The target is a strain normal to the plane of −1.3 % for CuAg11Sn4 (Fmm2), to within 0.3 %. The setting varied is biaxial strain in the (010) plane, and each run uses r2SCAN in the unnamed code. Runs exist for -3, -1.5, +1.5 and +3 % only.

Starting at +3 % yields −2.7 %. The value so far is too low. Since a crystal that is stretched in a plane usually gets thinner across it, the next setting is −1.5 %, on the side this points to. It gives 1.8 %.

The last two runs, joined by a straight line, point to roughly +1.6 %. +1.5 % is the closest setting available and yields −1.5 %. With that, the result lies within the tolerance, and the search stops after three runs.